At which biaxial strain in the (001) plane does the mean nearest-neighbour distance of CsCu2Cl3 (Cmcm) reach 2.5037 Å, within 0.0008 Å? Calculations with PET-OMat-S+D3(BJ) in UPET are used to find out. Only the settings -0.8, 0, +0.8 and +1.6 % can be computed.

At 0 %, the starting point, the result is 2.4975 Å. So far the result is too low. It is known that stretching a crystal usually moves its atoms apart. The search therefore moves to +1.6 %, which gives 2.5055 Å.

Since the target falls between the values at 0 % and +1.6 %, +0.8 % is tried next. It gives 2.5016 Å. The results for +0.8 % and +1.6 %, two neighbouring settings, enclose the target of 2.5037 Å, yet neither is within the tolerance. No setting is found. The best available is +1.6 %, with 2.5055 Å. Linear interpolation between the two suggests about +1.23 %.

The following table summarises each run in turn, from first to last.

| strain (%) | mean nearest-neighbour distance (Å) |
|---|---|
| 0 | 2.4975 |
| 1.6 | 2.5055 |
| 0.8 | 2.5016 |